The density of NbVO4 (Cmmm) is to be brought to 4.759 g/cm³, within 0.009 g/cm³, by choosing the biaxial strain in the (001) plane. The calculations use MACE 0.3.16 with MACE-MPA-0. Calculations can be done at 0, +1, +2 and +3 % and at no other setting.

At 0 %, the first run gives 4.942 g/cm³. It is known that stretching a crystal usually lowers its density. With the current value too high, the search continues at +2 %, which yields 4.819 g/cm³.

A straight line through the two latest results crosses the target near +3.0 %. The closest available setting is +3 %, and it yields 4.756 g/cm³. This agrees with 4.759 g/cm³ to within the tolerance, and the search is complete.